For Hf2TiSnS8 (Cm), the in-plane stress should reach 2.27 GPa, within 0.50 GPa. The task is to find the biaxial strain in the (100) plane at which this happens. Each run is a MACE-MPA-0+D3(BJ) calculation in MACE. We were limited to runs at -3, -1.5, +1.5 and +3 %.

The first run, at +3 %, gives 4.48 GPa. So far the result is too high. Since more stretching needs more tensile stress, the next setting should be -1.5 %. The run with -1.5 % gives -2.69 GPa. Following a straight line through the last two points, the target lies near +1.6 %. The next run is therefore at +1.5 %. It gives 2.41 GPa. This result is within the tolerance of the target. The search ends here.